## Tuning the mean nearest-neighbour distance of WO3 (P6/mmm) by biaxial strain in the (0001) plane

The target is a mean nearest-neighbour distance of 1.9086 Å for WO3 (P6/mmm), with an accepted deviation of 0.0006 Å. The required biaxial strain in the (0001) plane is found from a series of PET-OMAD-S calculations in UPET 0.3.1. Calculations can be performed only at 0, +0.5, +1 and +1.5 %.

The first run is made at 0 % and gives 1.9044 Å.

Because stretching a crystal usually moves its atoms apart and the current value is too low, +0.5 % is chosen for the next run. It yields 1.9075 Å.

The value moved toward the target without reaching it. The setting is therefore advanced further, to +1 %, where 1.9106 Å is obtained.

No setting meets the tolerance. The target of 1.9086 Å lies between the results for the neighbouring settings +0.5 % and +1 %, but neither result is close enough. The closest is +0.5 %, with 1.9075 Å. A straight line between the two results reaches the target at about +0.68 %.